The question is at which strain along [010] under uniaxial stress the volume per atom of Hf3VS8 (P2/m) reaches 20.493 Å³, within 0.030 Å³. I answered it with PBE+D3(BJ) calculations in GPAW 26.7.0. The only settings I can do runs at are -2, -1, 0, +1 and +2 %.

My first run was at -2 %, which gives 20.108 Å³. At this point the value is too low. Since stretching a crystal usually gives it more volume, I moved to 0 %, which gave 20.372 Å³. Linearly, the last two runs point to about +0.9 %. I used +1 %, the nearest available setting, which comes out at 20.496 Å³. This is close enough to 20.493 Å³, so no further runs were needed.